Goal: find the pressure at which Mo4Se7S (Cm) has a lattice parameter a of 24.737 Å (±0.030 Å). All runs used PET-OMAD-S+D3(BJ) in UPET 0.3.1. Runs are only available at 0, 1, 2, 3 and 4 GPa.

At 0 GPa the result is 25.248 Å.

Since pressure usually shortens the lattice parameters and the value so far is too high, 1 GPa is the next setting to try. It gives 25.047 Å.

The last two runs, joined by a straight line, put the target near 2.5 GPa. The closest available, 3 GPa, gives 24.737 Å.

That is close enough, so the search stops after three runs.